Finding a crystal with a set effective electron mass among crystals of four elements

Using PBE in CP2K, we calculate the effective electron mass of 12 crystals of four elements one by one until a value of 0.479 mₑ, within 0.040 mₑ, turns up.

Earlier calculations give the following values of minimum direct gap for the candidates:

| candidate | minimum direct gap (eV) |
|---|---|
| Al2InSbP2 (P3m1) | 0.379 |
| MgZn2Cd2O5 (R3m) | 0.305 |
| Al2SnPbO6 (Imm2) | 1.508 |
| GePbTeS (Pmmn) | 0.306 |
| Sr2TaAlO6 (P4/mmm) | 1.753 |
| ZrHfGe2O8 (P-4m2) | 0.882 |
| ScGaBN3 (P-3m1) | 0.870 |
| CdHgTeS (P2) | 0.394 |
| Zn3Pb5SeS7 (P3m1) | 1.183 |
| HfZn2SiO6 (R3) | 3.428 |
| AlIn2AsP2 (Imm2) | 0.816 |
| Sr3Zr2HfO9 (Cmmm) | 3.702 |

Earlier results for crystals of four elements point to a trend. A larger minimum direct gap mostly comes with a larger effective electron mass, so we pick candidates accordingly.

First up is HfZn2SiO6, which gives 0.357 mₑ.

That's too low, so next is a crystal with a larger minimum direct gap: Sr3Zr2HfO9, at 3.702 eV. It gives 0.504 mₑ.

That matches the target within the tolerance. This crystal is the one we were looking for.